**Searching crystals that contain germanium for a target effective hole mass**

The question is which of 9 crystals that contain germanium has an effective hole mass of 0.343 mₑ, within 0.070 mₑ. The effective hole mass is calculated with PBE in VASP, one candidate at a time.

Each candidate has a known band gap from previous calculations. The table shows these values.

```
candidate   structure  band gap (eV)
ZrTi2GeO8        Imm2            1.5
Si3GeC2        C222_1            0.3
Si13Ge3            Pm            0.6
Hf2SiGeO8         R3m            4.5
HfSiGePbO8        P-1            0.9
TiGeO4         Pmn2_1            1.6
MgGeO2         P2_1/m            2.3
HfSi2GeO8       I-4m2            1.3
SiGeSn2O8        C2/m            1.1
```

The choice of candidate relies on earlier results for crystals that contain germanium. In those results, the effective hole mass is mostly larger where the band gap is larger. The first crystal tried is TiGeO4, with an effective hole mass of 1.764 mₑ. The value exceeds the target. The search moves to a smaller band gap. Si3GeC2 has 0.3 eV and gives 0.371 mₑ. This matches the target of 0.343 mₑ within the tolerance. The search ends with this crystal.